**Selecting among crystals of 5 elements by volume per atom**

The goal is a volume per atom of 12.74 Å³, within 0.60 Å³, and the candidates are 11 crystals of 5 elements. Calculations with PET-MAD-S 1.6 in UPET are done for one candidate at a time. The known mean atomic mass of all candidates is listed below.

```
candidate,mean atomic mass (u)
GaIn2B3P3N3 (P31m),39
SrCaZrTiO6 (F-43m),36
AlGaIn2SbAs3 (Amm2),84
Al2GaIn5Sb2N6 (Pm),64
AlGaInAs2P (Pm),65
Cu3AgGe4P4S4 (R3m),53
K2HgSnTe2S2 (Fmm2),90
Zn3CdTeSe2S (Pmm2),78
Al3Ga3Bi2Sb3As (Cm),96
ZnCu5BiAsP2 (Amm2),73
MgCdSn2PbS5 (Fmm2),74
```

Since earlier results for crystals of 5 elements mostly pair a higher mean atomic mass with a larger volume per atom, the mean atomic mass of each candidate serves as a guide to its volume per atom.

A first calculation for Zn3CdTeSe2S gives a volume per atom of 24.72 Å³.

This is too high, so the next candidate has a lower mean atomic mass: Cu3AgGe4P4S4, whose mean atomic mass is 53 u. It gives 19.55 Å³.

That is too high. A candidate with a lower mean atomic mass is needed, so SrCaZrTiO6 (36 u) comes next and gives 12.81 Å³.

This crystal meets the requirement, and the search ends here.